Reaching a chosen minimum direct gap in ScAl3N4 (Pm-3m) by adjusting strain along [110] under uniaxial stress

Our aim is to tune the strain along [110] under uniaxial stress until the minimum direct gap of ScAl3N4 (Pm-3m) equals 1.731 eV within 0.010 eV, with every step computed using PBEsol in VASP. In answering it, we can draw only on calculations at 0, +1, +2 and +3 %, the settings at which runs are possible.

The first run, at 0 %, gives 1.938 eV. An extreme setting was used for the first run, and the value it produced is too high. This leaves settings on one side only, and the natural next step is +1 %. That run gives 1.888 eV. The direction was correct but the step not large enough, so we continue to +3 %, which gives 1.728 eV. The result is close enough to the target value of 1.731 eV to fall within the tolerance, and the search is complete after three runs. If we interpolate between the calculated points, the value of exactly 1.731 eV corresponds to roughly +2.96 %.

All of the calculations mentioned above appear in the table below, listed in the order in which they were run.

```
strain (%),minimum direct gap (eV)
0,1.938
1,1.888
3,1.728
```